Searching crystals of three elements for a crystal of given volume per atom

Which of 11 crystals of three elements has a volume per atom of 23.5 Å³, within 0.7 Å³? The volume per atom is computed one candidate at a time with PBEsol in GPAW. Known mean atomic mass of each candidate:

```
candidate             mean atomic mass (u)
ZrCuPb2 (P4/nmm)                    142.29
InMo4S8 (F-43m)                      58.08
SiGeSn2 (I2_12_12_1)                 84.53
Cs2GeI6 (Fm-3m)                     122.21
Co2NiPd (P2_1/m)                     70.74
SnAsO3 (Fm-3m)                       48.33
LaCuO2 (R-3m)                        58.61
MgCd2S3 (P3m1)                       57.55
Co2IrSi3 (P4/mmm)                    65.72
YAlAu (half-Heusler)                104.29
GeSn2Te3 (P-3m1)                    115.47
```

For crystals of three elements, previous calculations show mean atomic mass and volume per atom mostly rising together: a higher mean atomic mass, a larger volume per atom. The choice follows from that. The first candidate is Cs2GeI6, with a volume per atom of 40.3 Å³. Too high. A lower mean atomic mass should help, so LaCuO2 (58.61 u) comes next and yields 17.8 Å³. A straight line through the last two results puts the target at a mean atomic mass of about 74.72 u. Closest among those left is Co2NiPd (70.74 u), which gives 11.6 Å³. The result of Co2NiPd moved away from the target, so the mean atomic mass is only part of the picture. As the value fell short of the target, GeSn2Te3, whose mean atomic mass is higher at 115.47 u, was calculated next and gave 29.1 Å³. By a linear estimate the target needs a mean atomic mass of about 101.16 u. I ran YAlAu (104.29 u), the nearest remaining, and got 23.2 Å³. So this one matches 23.5 Å³, and the search ends here.